This section traces a search for the biaxial strain in the (001) plane at which the band gap of TaNbO5 (Pmc2_1) equals 2.741 eV, within 0.007 eV, based on PBEsol calculations performed in VASP. Calculations are available only at the following settings: -2.25, -1.5, -0.75 and 0 %.

A first calculation at 0 % gives a value of 2.684 eV. With the extreme setting already giving too low a value, the search can only proceed in one direction. The next run therefore uses -1.5 %, and the value it gives is 2.756 eV. The target lies between the results at -1.5 % and 0 %, so the next run is at -0.75 %, between the two. It gives 2.720 eV. The search ends without a suitable setting. The target, 2.741 eV, falls between the results for -1.5 % and -0.75 %, two adjacent settings, and neither lies within the tolerance. The nearer result is that of -1.5 %, at 2.756 eV. Interpolating linearly between them suggests the target would be reached near -1.19 %.